### Selecting from films that contain bromine a crystal of given electron affinity

Calculations with VASP 6.6.1, using HSE06, are performed candidate by candidate in order to find which of 11 films that contain bromine has an electron affinity of 2.505 eV, within 0.070 eV. The calculations start from structures that had been relaxed with PBEsol.

The band gap of every candidate is already known from previous calculations. The values are as follows.

<table>
<tr><th>candidate</th><th>crystal structure</th><th>film</th><th>band gap (eV)</th></tr>
<tr><td>BaBiBrO2(100)</td><td>I4mm</td><td>4.1 Å</td><td>3.77</td></tr>
<tr><td>In2IBr(110)</td><td>Amm2</td><td>9.8 Å</td><td>1.84</td></tr>
<tr><td>Cs2Ga2Br3Cl3(110)</td><td>Fmm2</td><td>7.5 Å</td><td>3.66</td></tr>
<tr><td>RbK2Br3(001)</td><td>–</td><td>10 Å, K at the surface</td><td>5.40</td></tr>
<tr><td>Si3Br(111)</td><td>–</td><td>9 Å, H-capped, Br at the surface</td><td>1.57</td></tr>
<tr><td>CdBiBrO2(010)</td><td>P2_1/m</td><td>8.4 Å</td><td>4.01</td></tr>
<tr><td>Ge4Br(0001)</td><td>–</td><td>13 Å, H-capped, Br at the surface</td><td>0.84</td></tr>
<tr><td>CaCdAsBr(11-20)</td><td>P-6m2</td><td>4.8 Å</td><td>2.74</td></tr>
<tr><td>Mg3BrF5(110)</td><td>–</td><td>10 Å, Br at the surface</td><td>2.37</td></tr>
<tr><td>LiAg2Br3(100)</td><td>Cmmm</td><td>8.4 Å</td><td>2.36</td></tr>
<tr><td>Cu5Br2Cl3(110)</td><td>–</td><td>9 Å, Br at the surface</td><td>2.56</td></tr>
</table>

Which candidate to try is decided with reference to films that contain bromine, for which earlier work shows that a larger band gap is mostly accompanied by a smaller electron affinity. Starting with Mg3BrF5(110), one obtains an electron affinity of 3.271 eV. To lower the result, a candidate with a larger band gap is needed, and Cs2Ga2Br3Cl3(110) (3.66 eV) is calculated next, giving 2.544 eV. The target of 2.505 eV is matched to within the tolerance, and the search among the crystals stops here.